### Searching films with (001) faces for a wanted ionisation energy

We have 12 films with (001) faces. We want one with an ionisation energy of 4.56 eV, give or take 0.10 eV. Each candidate is calculated separately with PBE in Quantum ESPRESSO 7.5. We start from what earlier calculations give us. That is the mean nearest-neighbour distance of every candidate, listed below.

```
candidate       crystal structure    film  mean nearest-neighbour distance (Å)
YNbO4(001)                   P2/c  10.6 Å                                 1.95
BaWO4(001)                 I4_1/a   6.5 Å                                 1.96
PbS(001)                rock salt  12.0 Å                                 2.76
ZnWO4(001)                   P2/c   5.0 Å                                 1.82
ScN(001)                rock salt   4.5 Å                                 2.13
NaBr(001)               rock salt   9.1 Å                                 2.98
TiO2(001)                I4_1/amd   9.7 Å                                 1.95
BiS2(001)                    C2/m  22.0 Å                                 2.43
Co2SbAsS2(001)               P2_1  11.5 Å                                 2.28
CaSe(001)               rock salt   8.9 Å                                 2.94
HfTiO4(001)                  C2/m  13.1 Å                                 1.91
Ga2O3(001)                   C2/m   5.7 Å                                 1.85
```

Earlier results give us a hint for films with (001) faces. Those with a larger mean nearest-neighbour distance mostly have a lower ionisation energy. We let this guide the choice.

1. We start with BaWO4(001). The result is 6.86 eV.
2. Above target. We go to PbS(001), with its larger mean nearest-neighbour distance of 2.76 Å, and get 4.51 eV.

This meets 4.56 eV within the tolerance. So the search has found its crystal.